### Crystals that contain mercury screened for density

The task is to find which of 13 crystals that contain mercury has a density of 4.39 g/cm³, within 0.10 g/cm³. The density is calculated for one candidate at a time with PBEsol in VASP 6.6.1.

Known values of the mean atomic mass for all candidates are given in the following table.

| candidate | structure | mean atomic mass (u) |
|---|---|---|
| Hg5TeSe4 | I-4m2 | 145 |
| Mn4Hg2TeSe5 | P3m1 | 95 |
| Cd10Hg2Te10SeS | P1 | 121 |
| Al5Hg | P-6m2 | 56 |
| CdHgAs2P2 | C2 | 87 |
| HgS | R3m | 116 |
| AgHg4Pd4 | I4/mmm | 148 |
| HgPb3S4 | P3m1 | 119 |
| Cd3HgSe4 | P3m1 | 107 |
| Be3HgS4 | P-43m | 44 |
| AlInHgSe4 | I-4 | 94 |
| V2HgS4 | spinel | 62 |
| HgZnTe2 | P-4m2 | 130 |

In earlier results for crystals that contain mercury, mean atomic mass and density mostly increase together. Candidates are chosen accordingly.

For HgZnTe2, the first candidate, the calculated density is 6.96 g/cm³. Too high. Moving to a lower mean atomic mass, the next run is AlInHgSe4 (mean atomic mass 94 u), with a result of 5.75 g/cm³. Fitting a straight line to the last two points, the target corresponds to a mean atomic mass near 54 u. Al5Hg, at 56 u, is the nearest candidate left and yields 5.26 g/cm³. Above target. Next is Be3HgS4, with a lower mean atomic mass (44 u). Result: 4.42 g/cm³. The result matches the target, which identifies this crystal as the one sought and ends the search.